### Searching point defects in crystals that contain silicon for a chosen substitution energy

Using r2SCAN in the unnamed plane-wave code, we will calculate the substitution energy of 9 point defects in crystals that contain silicon one by one until we find one at −0.8 eV, allowing a deviation of 0.1 eV.

Since the change in volume per atom of each candidate was calculated earlier, we can list it right away:

```
candidate,crystal structure,defect,change in volume (%)
CdSiN2,Pna2_1,"C-doped, cell of 32 atoms",0.961
SiB3,Imma,"Se-doped, cell of 64 atoms",0.941
W2Si3Ge,Cmmm,"Mo-doped, cell of 24 atoms",-0.032
Mo3Si5Ge,Fmm2,"Sb-doped, cell of 27 atoms",2.784
ZrTiSi2Ge2,C2,"Al-doped, cell of 36 atoms",0.498
Co3NiSi8,Pmmm,"Ga-doped, cell of 24 atoms",1.132
ZnCu2SiSe4,Pmn2_1,"In-doped, cell of 32 atoms",2.603
Co3PdSi3Ge,R3,"Zn-doped, cell of 32 atoms",-0.306
CaSi2,R-3m,"Sr-doped, cell of 24 atoms",1.405
```

For point defects in crystals that contain silicon, earlier results show a common pattern: when the change in volume per atom is larger, the substitution energy is mostly higher as well. Let's use that to pick candidates.

1. The first candidate is Ga-doped Co3NiSi8, and its substitution energy comes out as 0.7 eV.
2. The value lies above the target. A crystal with a smaller change in volume per atom is therefore next: Mo-doped W2Si3Ge, whose change in volume per atom is −0.032 %. It gives −0.5 eV.
3. That is too high, so next is a crystal with a smaller change in volume per atom: Zn-doped Co3PdSi3Ge, at −0.306 %. It gives −0.8 eV.

This crystal matches the target, which ends the search after three runs.